# Finding the biaxial strain in the (11-20) plane that gives K4HgP2 (R-3m) the wanted mean nearest-neighbour distance

Using CHGNet 0.3.0 in the chgnet package, we search for the biaxial strain in the (11-20) plane that gives K4HgP2 (R-3m) a mean nearest-neighbour distance of 2.944 Å, within 0.002 Å. Calculations were possible only at -0.5, 0, +0.5 and +1 %.

The first run, at 0 %, gives 2.951 Å. The value so far is too high. Since stretching a crystal usually moves its atoms apart, the next setting should lie on the side that corrects this, so we try -0.5 %, which gives 2.940 Å. The search ends without a match. The target of 2.944 Å falls between the results for the neighbouring settings -0.5 % and 0 %, but both miss it by more than the tolerance. Of the two, -0.5 % comes closest with 2.940 Å, and a straight line between them meets the target at about -0.32 %.